Finding a suitable formation energy among crystals of four elements

Among 13 crystals of four elements, the aim was to find one with a formation energy of -1.447 eV/atom, within 0.050 eV/atom. Each candidate was calculated separately with PBE in VASP. The table below gives the mean atomic mass of every candidate, which was known before the search.

| candidate | structure | mean atomic mass (u) |
|---|---|---|
| Sc2Zr2GaIn | P-6m2 | 76.15 |
| Tm2Ni7AsP3 | Pmn2_1 | 70.50 |
| BeCdTeSe | Pmm2 | 82.00 |
| K3NaLi4S4 | P-43m | 24.69 |
| CrWSi2Ge2 | Amm2 | 72.88 |
| NbCu2SbO6 | R-3 | 43.78 |
| ZnCu3Se3S | Pm | 65.62 |
| Fe2CoNi2Pt3 | R3m | 109.16 |
| Ti4Mn2Si2Ge3 | Ibam | 52.31 |
| NbRuPb2O6 | P4/mmm | 70.44 |
| MgHg3Ge2Se8 | C2 | 100.22 |
| Ga5InSb3As3 | Cm | 87.79 |
| LaYAl2Si2 | Imm2 | 56.32 |

Earlier results for crystals of four elements showed that those with a higher mean atomic mass mostly had a higher formation energy, and this was used to guide the choice of candidates. The first candidate was BeCdTeSe, with a calculated formation energy of -0.464 eV/atom. This was too high, so a crystal with a lower mean atomic mass was chosen next: NbCu2SbO6, whose mean atomic mass was 43.78 u. It gave -1.448 eV/atom. The result was within the tolerance, so this crystal was the one looked for.